At which biaxial strain in its plane does the mean nearest-neighbour distance of PbI2 (single layer) reach 3.260 Å, within 0.001 Å? This is answered with PBE+D3(BJ) calculations in CP2K 2026.2. Runs are available only at -1, 0, +1 and +2 %.

Starting at 0 %, the calculation gives 3.246 Å.

Current result: too low. Because stretching a crystal usually moves its atoms apart, the search moves to +2 %. Result: 3.261 Å.

The result lies within tolerance. Total: two runs.